Finding the pressure that gives MnGeO3 (R3c) the mean nearest-neighbour distance we want

Suppose we want the mean nearest-neighbour distance of MnGeO3 (R3c) to be 1.9026 Å, give or take 0.0010 Å. What pressure is needed? Calculations with r2SCAN, using VASP 6.6.1, will tell us. We are limited to a fixed set of settings here, namely 0, 2.5, 5, 7.5 and 10 GPa, so no other values can be chosen.

At 0 GPa, the first run comes out at 1.9199 Å. With the value currently too high, we can use the fact that pressure usually brings the atoms closer together. This points us to 2.5 GPa, which gives 1.9139 Å. The last two runs define a straight line, which crosses the target near 7.2 GPa. The closest setting on offer is 7.5 GPa. It gives 1.9019 Å. This is within the tolerance, so the search ends here.

For reference, here are all of the runs from this example, in the order we made them.

| pressure (GPa) | mean nearest-neighbour distance (Å) |
|---|---|
| 0 | 1.9199 |
| 2.5 | 1.9139 |
| 7.5 | 1.9019 |